**Targeting a given volume per atom within crystals that contain oxygen**

To find a crystal with a volume per atom of 18.84 Å³ within 0.40 Å³ among 9 crystals that contain oxygen, candidates are calculated one after another with PBE in VASP. Each candidate comes with a known mean atomic mass, listed here.

| candidate | structure | mean atomic mass (u) |
|---|---|---|
| Mg2CdO3 | P-3m1 | 35 |
| SnBiO2 | P-3m1 | 90 |
| GaO4 | P4/mmm | 27 |
| W3O | Pm-3n | 142 |
| InBiO | P4/nmm | 113 |
| Li3O2 | Pn-3m | 11 |
| KHf3O2 | P-6m2 | 101 |
| SrTi2O4 | F-43m | 35 |
| Bi3O | P6/mmm | 161 |

Within crystals that contain oxygen, those with a higher mean atomic mass have mostly shown a larger volume per atom in earlier results, and the selection follows this rule.

Bi3O comes first and gives 28.34 Å³. The next candidate, SnBiO2, has a lower mean atomic mass of 90 u, chosen because the last result was too high. Its result is 18.38 Å³. A straight line through the last two results puts the target at a mean atomic mass of about 93 u. Of the remaining candidates, KHf3O2 comes nearest with 101 u and gives 18.86 Å³. This crystal meets the target of 18.84 Å³, so the search ends after three runs.